Finding the strain along [010] under uniaxial stress at which TaNbCN (Pmm2) reaches a given density

I looked for the strain along [010] under uniaxial stress at which the density of TaNbCN (Pmm2) comes to 11.02 g/cm³, within 0.01 g/cm³, using PBE in CP2K 2026.2. Settings other than 0, +1, +2 and +3 % cannot be run.

The first setting is +3 %. The result is 10.96 g/cm³.

The value so far is too low. Since stretching a crystal usually lowers its density, the next run was +2 %, which gave 11.02 g/cm³. That is close enough to 11.02 g/cm³, so no further runs are needed.